**Tuning the uniaxial stress of HfTi3O8 (Cmmm) through the strain along [010] under uniaxial stress**

We look for the strain along [010] under uniaxial stress that brings the uniaxial stress of HfTi3O8 (Cmmm) to -6.3 GPa (tolerance 0.6 GPa), calculating with PBE in CP2K 2026.2. Only a fixed set of settings can be run here: -1.5, -0.75, +0.75 and +1.5 %.

The first run, at -0.75 %, gives -2.8 GPa.
We are too high at the moment. Since more stretching needs more tensile stress, -1.5 % is the sensible next step. It comes out at -5.9 GPa.
Close enough to the target of -6.3 GPa. The search ends after two runs.